**Finding a target band gap among crystals that contain potassium**

We calculate the band gap of 16 crystals that contain potassium one after another, with revPBE+D3(BJ) in CP2K, until one lands within 0.1 eV of 3.7 eV.

The table gives the known mean atomic mass of each candidate.

```
candidate           structure  mean atomic mass (u)
K2InAgCl6               Fm-3m                  51.4
K3Bi                    Fm-3m                  81.6
KH                  rock salt                  20.1
K5NaSe3                 P-62m                  50.6
KAlGeO4                  P6_3                  29.0
KI                  rock salt                  83.0
RbKAl2Ge2O8                P3                  32.3
K5LiSe3                 P-62m                  48.8
K5CuSe3                 P-62m                  55.1
KCaCO3F                 P-6m2                  22.6
RbKO                   P4/nmm                  46.9
KSrCO3F                 P-6m2                  29.4
KNO2                       Cm                  21.3
KPbBr3       cubic perovskite                  97.2
K4ZnAsP                   R3m                  46.8
KCdCO3F                 P-6m2                  32.9
```

The choice follows a trend seen in earlier results for crystals that contain potassium. Those with a higher mean atomic mass mostly have a smaller band gap. The search begins with KPbBr3, whose band gap is 1.5 eV. Since the value is too low, we choose K5CuSe3, whose mean atomic mass is lower at 55.1 u. Its result is 0.8 eV. The result for K5CuSe3 moves away from the target, against the rule of thumb, so the mean atomic mass does not decide everything. Since the value is too low, we choose KH, whose mean atomic mass is lower at 20.1 u. Its result is 3.7 eV. The result matches the target of 3.7 eV within the tolerance. This is the crystal the search looks for.